This entry records the search for a crystal, among 10 crystals that contain gallium, with a bulk modulus of 36.8 GPa, within 6.0 GPa. The bulk modulus is calculated with SevenNet-0 in SevenNet, one candidate at a time. Earlier calculations provide the formation energy for every candidate, as given in the following table.

```
candidate      structure  formation energy (eV/atom)
Zr6Ga2Ag           P-62m                      -0.243
AlGaO3               R3m                      -2.422
Sc3Ga2N5            C2/m                      -1.215
GaB4AsP4             R3m                      -0.221
Mg6GaSn           P4/mmm                      -0.099
GaIn4AsP4            R3m                      -0.236
Ga5Sb2As2P           R3m                      -0.248
Al2Ga3InAs4N2         Cm                      -0.249
Ga3InSbAs3          Amm2                      -0.258
GaIn2Sb3            Imm2                      -0.121
```

Among crystals that contain gallium, earlier results indicate that a higher formation energy mostly goes with a lower bulk modulus. The choice of candidates follows this trend.

The initial calculation, for Al2Ga3InAs4N2, returns 58.9 GPa. With the value too high, Mg6GaSn is chosen next for its higher formation energy of -0.099 eV/atom. The calculation returns 39.7 GPa. This crystal therefore meets the target of 36.8 GPa within the tolerance and is the one sought.